### Finding the pressure at which Li2TaNbO6 (R-3) reaches a given change in volume per atom

The question was which pressure gave Li2TaNbO6 (R-3) a change in volume per atom of −1.99 %, within 0.20 %. It was answered with calculations using PBE in VASP. Calculations could be carried out only at 3, 6, 9 and 12 GPa.

The search began at 12 GPa, which gave −6.98 %. A value that was too low came from the first run, which had used the setting at the end of the range. The search therefore continued with 6 GPa on the only side left, and this run gave −3.80 %. From the last two runs, a linear estimate placed the target near 2.6 GPa. The nearest available setting, 3 GPa, gave −2.00 %. This met the tolerance, and no further runs were needed. In total, three runs were made.